At what pressure is the density of TaVS5 (I4mm) equal to 3.003 g/cm³, within 0.004 g/cm³? PBE calculations in VASP give the answer. Calculations can be done at 0, 0.5, 1 and 1.5 GPa and at no other setting.

At 0 GPa the result is 2.919 g/cm³. 1 GPa comes next, because pressure raises the density and the value so far is too low. It gives 2.976 g/cm³. A straight line through the last two runs reaches the target at about 1.47 GPa. The nearest available setting is 1.5 GPa, which gives 3.004 g/cm³. The result lies within the tolerance, so no further run is needed.